Which share of Zn replaced by Mg gives Zn8TeSeS6 (Cm) the wanted volume per atom

The task was to set the share of Zn replaced by Mg so that Zn8TeSeS6 (Cm) had a volume per atom of 22.33 Å³, within 0.20 Å³. Calculations with SevenNet-l3i5+D3(BJ) in SevenNet 0.13.0 answered it. The answer had to come from runs at 0, 25, 62.5, 87.5 and 100 %. Those were the only settings allowed.

We started at 62.5 %. The result was 22.75 Å³. This was too high. With one run only, the direction was unknown. A run at 25 % gave 21.64 Å³. 25 % and 62.5 % were neighbouring settings. The target of 22.33 Å³ lay between their results. Neither result was within the tolerance. The closer one was 62.5 %, at 22.75 Å³. A straight line between the two results reached the target at about 48 %.